# Setting the density of CaF2 (fluorite) through the share of Ca replaced by Cd

I search for the share of Ca replaced by Cd that gives CaF2 (fluorite) a density of 6.4 g/cm³, within 0.2 g/cm³. The runs use r2SCAN in the unnamed code. I can run the calculations at 0, 25, 50, 75 and 100 % and at no other settings.

I start at 75 % and get 5.6 g/cm³.

The value is too low. With only one run I cannot tell the direction, so I try 100 % next and get 6.4 g/cm³. This meets the target 6.4 g/cm³ within the tolerance, so no further runs are needed.